The task was to identify which of 8 crystals that contain zinc has a formation energy of -2.1427 eV/atom within 0.0800 eV/atom. The formation energy was computed successively for individual candidates with MACE-MPA-0 in MACE. The mean atomic mass of each candidate is already known and is listed below.

```
candidate      structure  mean atomic mass (u)
Ti2ZnCuO6             R3                    32
Zn4Se3S               Cm                    66
ZnBeSi2As4         I-42m                    54
Zr2Zn             I4/mmm                    83
Zn2SiSnO6             R3                    37
MgZn3Hg2Se6           P1                    91
TaZn2        cubic Laves                   104
Zn2NiCu           P4/mmm                    63
```

Among crystals that contain zinc, a higher mean atomic mass has mostly been found together with a higher formation energy in earlier results, and the selection of candidates was guided accordingly. We began with TaZn2, for which the formation energy is -0.0955 eV/atom. Since the result is too high, ZnBeSi2As4, whose mean atomic mass is lower at 54 u, was calculated next, giving -0.1896 eV/atom. With the value above the target, the search moved to Ti2ZnCuO6, a crystal with a lower mean atomic mass (32 u), which gives -2.3018 eV/atom. Fitting a straight line to the last two points, the target corresponds to a mean atomic mass near 34 u. Zn2SiSnO6, at 37 u, is the nearest candidate left and yields -1.9094 eV/atom. The search concluded without a match. On the basis of the results obtained and the rule that guided the selection, the desired crystal should have a mean atomic mass between 32 u and 37 u, but none of the untried candidates falls within this interval. The closest result was that of Ti2ZnCuO6, at -2.3018 eV/atom.